Goal: find, among 14 crystals that contain lead, a crystal whose formation energy is -2.60 eV/atom give or take 0.10 eV/atom. Method: r2SCAN, code: unnamed code, one crystal per run. The following table collects the mean nearest-neighbour distance of the candidates from earlier calculations.

```
candidate      structure  mean nearest-neighbour distance (Å)
ZnPbTe2           I4/mcm                               2.8809
Ni3SnPbS2           R-3m                               2.3456
Hf2SnPbO6           Amm2                               2.0706
YPb3          Cu3Au type                               3.4369
SrTi2PbO6           Amm2                               2.0121
Cs3RbPb4Br12          Pm                               3.1081
Ga8Pb3              Immm                               2.7204
ScTaPb2O6          Fm-3m                               2.1709
Sr2NbPbO6         P4/mmm                               2.2116
Pb6TeSe3S2            P2                               2.9745
In2Pb3O6          I4/mmm                               2.1879
MgPb                R-3m                               3.1323
BaSrPb2O6         P4/mmm                               2.2983
Ba10Al10InPb        Pmm2                               3.1862
```

A useful guide for crystals that contain lead: in earlier results, a larger mean nearest-neighbour distance mostly came with a higher formation energy. We choose candidates with this in mind.

The first candidate is Ba10Al10InPb. Its formation energy comes out as -0.40 eV/atom. To bring the value down we choose a smaller mean nearest-neighbour distance: In2Pb3O6 has 2.1879 Å and gives -1.28 eV/atom. The result is above the target. We move to a smaller mean nearest-neighbour distance and pick SrTi2PbO6 (2.0121 Å), which gives -3.00 eV/atom. Fitting a straight line to the last two results gives an estimated mean nearest-neighbour distance of 2.0530 Å. Hf2SnPbO6, at 2.0706 Å, is the best match left. It yields -2.71 eV/atom. Too low. The next candidate is ScTaPb2O6, with a larger mean nearest-neighbour distance of 2.1709 Å, and it gives -2.58 eV/atom. The result lies within the tolerance, so this crystal is the one we wanted.